Which of 11 crystals of two elements has a density of states near the Fermi level of 0.296 states/eV per atom, to within 0.010 states/eV per atom? The density of states near the Fermi level is obtained candidate by candidate from r2SCAN+D3(BJ) calculations in GPAW. Before these calculations, the structures had been relaxed using PBE. The mean atomic mass of each candidate is already known and is listed below.

<table>
<tr><th>candidate</th><th>mean atomic mass (u)</th></tr>
<tr><td>LaGa2 (P6/mmm)</td><td>92.79</td></tr>
<tr><td>ZnAg (CsCl type)</td><td>86.62</td></tr>
<tr><td>BaCu (P6_3/mmc)</td><td>100.44</td></tr>
<tr><td>Au5Sn (R32)</td><td>183.93</td></tr>
<tr><td>Be2B (antifluorite)</td><td>9.61</td></tr>
<tr><td>HgPb (R-3m)</td><td>203.89</td></tr>
<tr><td>GaN (WC type)</td><td>41.87</td></tr>
<tr><td>AlSb (Cmcm)</td><td>74.37</td></tr>
<tr><td>InHg (R-3m)</td><td>157.70</td></tr>
<tr><td>AlSb (rock salt)</td><td>74.37</td></tr>
<tr><td>LiAl (Fd-3m)</td><td>16.96</td></tr>
</table>

Among crystals of two elements, a higher mean atomic mass has in earlier results mostly gone together with a higher density of states near the Fermi level, and the selection follows this relation.

ZnAg is taken first and gives 0.240 states/eV per atom.

The value lies below the target. The search therefore moves to BaCu, with a higher mean atomic mass of 100.44 u, and obtains 0.644 states/eV per atom.

A linear estimate from the last two results puts the target near a mean atomic mass of 88.54 u. The nearest remaining candidate is LaGa2, at 92.79 u, which yields 0.455 states/eV per atom.

The search ended without a match. The results so far and the rule that guided the search place the wanted crystal at a mean atomic mass between 86.62 u and 92.79 u, but none of the untried candidates lies in that range. The closest result was that of ZnAg, at 0.240 states/eV per atom.